This search goes through 11 silicon-doped crystals that contain germanium to find one whose change in volume per atom is -0.74 %, within 0.07 %. Candidates are run one at a time with PET-OMat-S in UPET. Earlier calculations give the distance to the site's neighbours of each candidate, listed in the table below.

```
candidate  crystal structure                                                               defect  mean distance to neighbours (Å)
CaPd2Ge2              I4/mmm  Si-doped, −1.5% biaxial strain in the (001) plane, cell of 25 atoms                            2.436
Mg2GeO4               spinel                                           Si-doped, cell of 56 atoms                            1.687
Ga2GeS                 I-42d                                           Si-doped, cell of 32 atoms                            2.409
Ge3N4                 P6_3/m                                           Si-doped, cell of 28 atoms                            1.761
Ge2SnN4               P2_1/m                                           Si-doped, cell of 28 atoms                            1.770
ZrHfGe2O8                I-4                                           Si-doped, cell of 24 atoms                            1.682
In2Ge2O7                C2/m                                           Si-doped, cell of 33 atoms                            1.834
ZnGeAs2                I-42d    Si-doped, +3% biaxial strain in the (001) plane, cell of 32 atoms                            2.410
CeCu2Ge2              I4/mmm                                           Si-doped, cell of 25 atoms                            2.384
Zn2GeSnO6                 R3                                           Si-doped, cell of 40 atoms                            1.850
HfGeO4                  Cmmm                                           Si-doped, cell of 24 atoms                            1.856
```

For silicon-doped crystals that contain germanium, earlier results suggest that the change in volume per atom is mostly larger when the distance to the site's neighbours is larger. The choice of candidates follows this trend.

For the first candidate, Si-doped Ge2SnN4, the calculation gives -1.51 %. That is too low, so the next candidate has a larger distance to the site's neighbours: Si-doped HfGeO4, with 1.856 Å. It gives -2.15 %. The result for Si-doped HfGeO4 does not follow the rule of thumb and moves away from the target. We keep in mind that the distance to the site's neighbours is not the only factor and go on. Since the value is too low, we pick Si-doped CeCu2Ge2, whose distance to the site's neighbours is larger at 2.384 Å. The calculation gives -0.75 %. This is the crystal the search was looking for.